### A crystal with a chosen volume per atom among crystals that contain aluminium

Here is how I searched the 12 crystals that contain aluminium for one with a volume per atom of 19.95 Å³, to within 0.80 Å³. Each volume per atom was calculated separately with PBE in VASP 6.6.1. The mean atomic mass, which did not need calculating, is given for each candidate in the table below.

```
candidate,structure,mean atomic mass (u)
Al5GaSb6,P3m1,77.9
AlInCu2Se4,P-3m1,73.1
LaAl6Ni4Cu2,Immm,51.0
AlIn4Sb5,I-4,109.5
Al2Ga5In3Sb10,Pm,98.2
ErAl6Co6,Immm,52.5
Sm2Al6NiGe4,R-3m,62.4
Ti3AlSi,Pm-3m,39.7
Sc2AlNi2,P4/mbm,46.9
Al2InB3N6,P3m1,23.8
Al8Fe3Co2,I-43m,38.6
AlCuO2,R3m,30.6
```

Among crystals that contain aluminium, a higher mean atomic mass has mostly gone with a larger volume per atom in earlier results, which helped decide which candidate to try. The first candidate was Al5GaSb6, with a volume per atom of 30.21 Å³. That is too high, so next I took a crystal with a lower mean atomic mass: Sc2AlNi2, whose mean atomic mass is 46.9 u. It gave 16.17 Å³. A straight line through the last two results puts the target at a mean atomic mass of about 55.2 u. Of the crystals left, ErAl6Co6 comes nearest, at 52.5 u, and it gave 13.49 Å³. The rule of thumb failed for ErAl6Co6, whose result lay further from the target, so the mean atomic mass alone does not settle it. The search continued from that point. Being too low, the result pointed to a crystal with a higher mean atomic mass. That was AlInCu2Se4, at 73.1 u, with a result of 25.00 Å³. The last two results, joined by a straight line, point to a mean atomic mass of about 64.1 u. Among the remaining crystals Sm2Al6NiGe4 is closest, with 62.4 u, and it gave 20.04 Å³. This is therefore the crystal the search was meant to find, reached after five runs.